Using sX-LDA in VASP 6.6.1, we look for the strain along [001] under uniaxial stress at which ZnO (rock salt) reaches a minimum direct gap of 3.752 eV, allowing a deviation of 0.005 eV. The crystal structures used here had been relaxed beforehand with HSE06. It is worth keeping in mind that the runs are limited to a fixed set of settings, namely -1.5, -0.75, 0, +0.75 and +1.5 %.

A first calculation at +1.5 % yields 3.706 eV. Since the first run, made at the end of the range, gave a value that was too low, every setting that could raise it lies on the same side. We take 0 % next and find 3.801 eV. The linear estimate from the last two runs is about +0.77 %. The nearest available setting is +0.75 %, and there the value is 3.753 eV. Since this lies within the tolerance, no further runs are needed. In total the search took three runs.